The aim was to find the pressure at which the volume per atom of NaScHf2O6 (Pmm2) reached 13.45 Å³, within 0.02 Å³. Calculations with PBEsol in GPAW 26.7.0 were used to answer this. The set of settings at which runs could be made was restricted to 0, 1.5, 3 and 4.5 GPa.

Starting at 0 GPa, the calculated value was 13.59 Å³. The run left the value too high. As pressure lowers the volume per atom, the setting was moved to 1.5 GPa, and the result was 13.44 Å³. This was within the tolerance of the target, and the search ended after two runs. Interpolating between the runs, exactly 13.45 Å³ would have been reached at about 1.40 GPa.